The aim is to find, among 10 crystals of space group P4/mmm that contain oxygen, one whose Debye temperature equals 535.3 K within 7.0 K. Candidates are calculated one at a time with rigid-ion Morse, using LAMMPS. For each candidate, the volume per atom from earlier calculations is given below.

| candidate | volume per atom (Å³) |
|---|---|
| Ba4Zr3SnO12 | 14.6 |
| Ba2ZrSnO6 | 14.4 |
| SrZrAl2O6 | 10.2 |
| SrZnO2 | 13.9 |
| Sr3ZrTi2O9 | 12.9 |
| Ba3ZrSn2O9 | 14.3 |
| Mg2ZrTiO6 | 12.7 |
| SrCaTi2O6 | 11.7 |
| SrAl2SnO6 | 10.4 |
| Ba3Zr2SnO9 | 14.5 |

Earlier results for crystals of space group P4/mmm that contain oxygen link a larger volume per atom to a lower Debye temperature in most cases, and the candidates are chosen accordingly.

We start with Sr3ZrTi2O9, which gives 629.4 K. Since the result exceeds the target, the next candidate has a larger volume per atom. This is Ba4Zr3SnO12 (14.6 Å³), which gives 537.6 K. The search is thus complete after two runs, with this crystal as the result.